Sought is the one among 12 crystals of space group P-6m2 whose mean nearest-neighbour distance equals 2.1437 Å within 0.0200 Å. Each candidate is calculated in turn with SevenNet-l3i5 using SevenNet 0.13.0.

Already available for all candidates is the mean atomic mass, listed here.

| candidate | mean atomic mass (u) |
|---|---|
| Cu7Au | 80.2 |
| Nb2CrN3 | 46.6 |
| Hf2CN | 95.7 |
| Zn3AsP | 60.4 |
| TaW2N3 | 98.4 |
| Nb3VN4 | 48.2 |
| Y4Sb2S3 | 77.3 |
| Zr2TaC3 | 66.6 |
| Ta2V3C5 | 57.5 |
| ScHf4AlN2 | 101.7 |
| GaCu2Bi | 101.4 |
| FeNi2Pt | 92.1 |

For crystals of space group P-6m2, earlier results point to a trend: a higher mean atomic mass mostly comes with a larger mean nearest-neighbour distance. The choice of candidates follows it. The first candidate is FeNi2Pt, with a mean nearest-neighbour distance of 2.4956 Å. With the value above the target, Zn3AsP is tried next for its lower mean atomic mass of 60.4 u. The result is 2.4284 Å. The next candidate, Nb2CrN3, has a lower mean atomic mass (46.6 u), as the last result was too high. It gives 2.1260 Å. That is close enough to 2.1437 Å, so the search stops after three runs.